The question is which of 11 crystals that contain lead has a minimum direct gap of 0.388 eV, within 0.080 eV. The minimum direct gap is calculated for one candidate at a time with optB86b-vdW in VASP. The atomic positions and cell shapes were taken from a prior PBE relaxation. Each candidate's mean atomic mass is known beforehand and shown below.

```
candidate   structure  mean atomic mass (u)
HfZn2PbO6          R3                  61.2
Pb2SbPO6        Fm-3m                  66.3
MgPb2SeS2        Imm2                  97.0
SrTi2PbO6        Pmm2                  48.7
CsPbCl3        I4/mcm                  89.3
Au2PbS3            Cc                 116.2
Pb6Te3Se2S         C2                 151.3
SrTi2PbO6        I4mm                  48.7
ZrHfPb2O6      P4/mmm                  78.0
ZrSnPb2O6      P4/mmm                  72.0
ZrTiPb2O6      P4/mmm                  64.9
```

To choose the next candidate, it helps that for crystals that contain lead a higher mean atomic mass has mostly gone with a smaller minimum direct gap in earlier results.

Starting with SrTi2PbO6 (I4mm), the calculated minimum direct gap is 2.106 eV. Too high, so the next choice is Au2PbS3, whose mean atomic mass is higher at 116.2 u. The result is 0.336 eV. That is within tolerance, so this crystal is the answer to the search.